### Finding the pressure that gives HfO2 (P2_1/c) the wanted lattice parameter c

Using SIESTA 5.4.2 with WC, I looked for the pressure at which the lattice parameter c of HfO2 (P2_1/c) came to 5.079 Å, allowing a deviation of 0.009 Å. Only the settings 0, 3, 6 and 9 GPa were available for runs, so I could not check anything in between.

Starting at 0 GPa, I got 5.257 Å. With the result too high, I used the fact that pressure usually shortens the lattice parameters to pick the side of the next step. 3 GPa gave 5.199 Å.

A straight line through the last two runs reached the target at about 9.2 GPa. The nearest available setting was 9 GPa, which gave 5.077 Å. That was within the tolerance of the target, so the search stopped there.